Notes on share of Sc replaced by Al and the target mean nearest-neighbour distance of ScN (rock salt)

The mean nearest-neighbour distance of ScN (rock salt) should come to 2.2612 Å (tolerance 0.0100 Å). The share of Sc replaced by Al is varied, and each setting is calculated with r2SCAN in VASP. We can set up runs at 0, 25, 50, 75 and 100 % and at no other setting.

Starting at 50 %, the calculation gives 2.1560 Å. The value is below the target. To learn the direction, 25 % is tried next and gives 2.2106 Å.

Straight-line estimate: 2 %. The run at 0 %, nearest to it, yields 2.2550 Å. That is within the tolerance of the target, so the search stops here.